The aim is to find which of 12 films with (11-20) faces has a surface energy of 1.02 J/m², within 0.09 J/m². The surface energy is calculated for one candidate at a time with PBEsol in VASP.

For each candidate, the mean nearest-neighbour distance from earlier calculations is given below.

\begin{tabular}{lrrr}
\hline
candidate & crystal structure & film & mean nearest-neighbour distance (Å) \\
\hline
SnPbTe2(11-20) & R-3m & 9.0 Å & 2.983 \\
Si3C(11-20) & R3m & 6.6 Å & 1.983 \\
Hg2TeSe(11-20) & R3m & 4.5 Å & 2.633 \\
Ga5As4P(11-20) & R3m & 6.0 Å & 2.413 \\
TiNbCN(11-20) & R3m & 4.6 Å & 2.079 \\
LaYS3(11-20) & P3m1 & 9.0 Å & 2.663 \\
GeSb2Se4(11-20) & R-3m & 7.7 Å & 2.512 \\
AlIn4AsP4(11-20) & R3m & 4.1 Å & 2.444 \\
La2O3(11-20) & P-3m1 & 9.8 Å & 2.321 \\
MgAl7(11-20) & R-3m & 7.2 Å & 2.784 \\
MgFeO2(11-20) & R-3m & 7.4 Å & 2.018 \\
CoCu(11-20) & R-3m & 8.6 Å & 2.379 \\
\hline
\end{tabular}

The candidates are films with (11-20) faces. For such films with (11-20) faces, earlier results link a larger mean nearest-neighbour distance with a lower surface energy in most cases. The choice relies on this link.

Starting with CoCu(11-20), the result is 2.32 J/m².

The result is too high, so the next candidate has a larger mean nearest-neighbour distance: MgAl7(11-20), at 2.784 Å. It gives 1.03 J/m².

With this result the target of 1.02 J/m² is met, and the search stops after two runs.